A volume per atom of 11.09 Å³, within 0.20 Å³, is the target for a search among 9 crystals of three elements. Each candidate is calculated in turn with PBE in VASP 6.6.1. Known values of mean atomic mass for all candidates are given in the following table.

| candidate | mean atomic mass (u) |
|---|---|
| Ni12Sn3Pb (P4/mmm) | 79.23 |
| VCo4Ge2 (P4_2/mnm) | 61.70 |
| LiCuF2 (P4/mmm) | 27.12 |
| HfNb2C3 (Immm) | 66.72 |
| TiTaRu2 (P2/m) | 107.74 |
| LiAlO2 (P4_12_12) | 16.48 |
| PdIrRe6 (P-6m2) | 176.99 |
| Mg5Zn2O7 (C2/m) | 26.02 |
| Ta2WC3 (I4/mmm) | 96.96 |

The choice is guided by earlier results for crystals of three elements, in which a higher mean atomic mass mostly came with a larger volume per atom.

The volume per atom of LiAlO2, taken first, comes out as 10.73 Å³. With the result too low, Mg5Zn2O7 is calculated next, as its mean atomic mass of 26.02 u is higher. The value obtained is 9.76 Å³. A step away from the target is seen for Mg5Zn2O7, against the rule of thumb. The mean atomic mass is thus not all that matters. The search is resumed. As the last value lies below the target, VCo4Ge2, with a higher mean atomic mass of 61.70 u, follows. It yields 12.82 Å³. The last two results, joined by a straight line, point to a mean atomic mass of about 41.53 u. The candidate LiCuF2, with 27.12 u, lies closest and gives 11.11 Å³. The crystal sought is thereby found, and no further candidates are examined.